### Dependence of the maximum zone-centre phonon frequency without LO shift of GaCuO2 (P6_3/mmc) on biaxial strain in the (0001) plane

This experiment determines, with r2SCAN in the unnamed code, the biaxial strain in the (0001) plane at which GaCuO2 (P6_3/mmc) has a maximum zone-centre phonon frequency without LO shift within 1 cm⁻¹ of 758 cm⁻¹. The available settings are limited to -1, 0, +1 and +2 %, and each run uses one of these.

At 0 % the first result is 767 cm⁻¹. With the result above the target and only one point available, a probe at +1 % follows and yields 762 cm⁻¹. A straight line through the last two runs reaches the target at about +1.8 %. The nearest available setting is +2 %, which gives 758 cm⁻¹. With this result inside the tolerance, the search is concluded.